The question was at which shear strain between [001] and [110] the mean nearest-neighbour distance of MnFe3N (P4/mmm) reached 2.0228 Å, within 0.0006 Å. It was answered with MACE-MPA-0 calculations in MACE. Runs were available for 0, +2.25, +4.5 and +6.75 %, and only for these.

A first run was made at 0 %. It gave 2.0270 Å. The value from the first run was too high. That run had used an extreme setting, so all remaining settings lay on one side of it, and +4.5 % came next, giving 2.0189 Å. The straight line through the last two points crossed the target at about +2.3 %. At +2.25 %, the nearest setting, the result was 2.0229 Å. With this the target of 2.0228 Å was met within the tolerance, and the search stopped.